Objective: identify which of 9 point defects in crystals that contain carbon has a change in volume per atom of 16.08 %, within 0.20 %. The change in volume per atom is calculated for one candidate at a time with r2SCAN in VASP 6.6.1. Table: distance to the site's neighbours of each candidate, taken from earlier calculations.

```
candidate  crystal structure                      defect  mean distance to neighbours (Å)
Si5GeC4                   Cm                     12.5% N                           1.9366
TaNb3C4                Pm-3m   V-doped, cell of 32 atoms                           2.2100
ZrHf3C2N2               Pmm2                       25% O                           2.3800
Si5C3                  P-43m   B-doped, cell of 32 atoms                           1.9213
ZrC                   P6_3mc  Ga-doped, cell of 36 atoms                           2.1331
Ti6CN5                  C2/m   P-doped, cell of 24 atoms                           2.3029
GeC              zinc blende                       25% P                           2.3168
ZrTiC2                  R-3m                     14.3% W                           2.1938
TaC                rock salt  Sb-doped, cell of 54 atoms                           2.2489
```

Earlier results for point defects in crystals that contain carbon show that those with a larger distance to the site's neighbours mostly have a larger change in volume per atom. This guides the choice of candidates. Candidate 1: B-doped Si5C3. Calculated change in volume per atom: -3.51 %. To raise the result, GeC with 25% P is chosen, whose distance to the site's neighbours is larger (2.3168 Å). Its value is 16.21 %. The value lies within the tolerance around the target of 16.08 %, so this crystal is the one sought.